Which of the 11 crystals of space group P3m1 has a shear modulus of 15.08 GPa, within 0.60 GPa? To answer this, candidates were calculated one after another with SevenNet-l3i5 in SevenNet.

Prior calculations have established the mean nearest-neighbour distance of all the candidates, and we summarise them as follows.

```
candidate    mean nearest-neighbour distance (Å)
InCoAu2Bi                                  2.763
LaLuSO2                                    2.234
Al2Ga4As3N3                                2.140
SiGe3Sn2                                   2.554
Al2InAs3                                   2.517
Zn5CuO6                                    1.993
Cd2HgSeS2                                  2.593
Y2Sc3GaN6                                  2.287
Al4SbAs2P                                  2.475
MgZnCdSe3                                  2.562
Zn2SeS                                     2.401
```

Earlier data for crystals of space group P3m1 suggest that the mean nearest-neighbour distance and the shear modulus vary in opposite directions: where the mean nearest-neighbour distance is larger, the shear modulus is mostly lower. The choice of candidates followed this pattern.

The search started with SiGe3Sn2, yielding 18.27 GPa. With the result above the target, the search moved to Cd2HgSeS2, whose mean nearest-neighbour distance is larger at 2.593 Å, and obtained 14.84 GPa. This crystal thus satisfies the target of 15.08 GPa and concludes the search.